The aim is to find, among 9 crystals of space group P-62m that contain fluorine, one with a formation energy of −3.067 eV/atom, give or take 0.070 eV/atom. Candidates are calculated one by one with PBEsol in VASP 6.6.1.

Earlier calculations already give the volume per atom of each candidate:

| candidate | volume per atom (Å³) |
|---|---|
| ThCs2F6 | 18.88 |
| K2LiF6 | 13.93 |
| Zn2SnF6 | 13.88 |
| Mg2SnF6 | 13.54 |
| Y3GeF5 | 17.23 |
| Y3CF5 | 14.20 |
| ThK2F6 | 15.70 |
| Hg2SnF6 | 16.08 |
| Y3SiF5 | 17.14 |

Earlier results for crystals of space group P-62m that contain fluorine show that those with a larger volume per atom mostly have a lower formation energy, which helps guide the choice.

1. The first candidate is Y3CF5, with a formation energy of −2.875 eV/atom.
2. That is too high, so a crystal with a larger volume per atom is next: Hg2SnF6, whose volume per atom is 16.08 Å³. It gives −1.743 eV/atom.
3. Here the rule of thumb fails: Hg2SnF6 lands further from the target. Volume per atom is clearly only part of the picture. The search continues. As the result is too high, ThCs2F6 is taken next, its volume per atom of 18.88 Å³ being larger. The calculation gives −3.614 eV/atom.
4. That is too low, so a crystal with a smaller volume per atom is next: Y3GeF5, whose volume per atom is 17.23 Å³. It gives −3.062 eV/atom.

That is a match, which ends the search after four runs.